**Screening crystals that contain aluminium for a prescribed band gap**

We search 10 crystals that contain aluminium for a band gap of 0.177 eV, allowing a tolerance of 0.040 eV. Each candidate is treated individually with CP2K 2026.2 at the PBE level.

Previously calculated values of the mean nearest-neighbour distance are available for all candidates and are reported in the table that follows.

| candidate | structure | mean nearest-neighbour distance (Å) |
|---|---|---|
| YSc4AlIn2N8 | Pm | 2.2176 |
| AlGaBAs3 | P3m1 | 2.2923 |
| YScAl2N4 | Cmmm | 2.2092 |
| AlW | P4/mmm | 2.7125 |
| La2ScAlO6 | P4/mmm | 2.0914 |
| TiNbAl6 | P4/mmm | 2.7193 |
| AlAuSe2 | P3m1 | 2.4747 |
| Al2In5SbAs6 | Imm2 | 2.6387 |
| YScAl2N4 | R-3m | 2.1733 |
| ScAlGa2O6 | P4/mmm | 2.0152 |

Within crystals that contain aluminium, a larger mean nearest-neighbour distance has mostly been found together with a smaller band gap in previous results, and this observation informs which candidate is examined next.

Calculation of the band gap of AlAuSe2, the first candidate, gives 0.000 eV. With the result too low, AlGaBAs3 is selected for its smaller mean nearest-neighbour distance (2.2923 Å). Its calculated value is 0.163 eV. This identifies the crystal sought, and no further candidates need to be examined.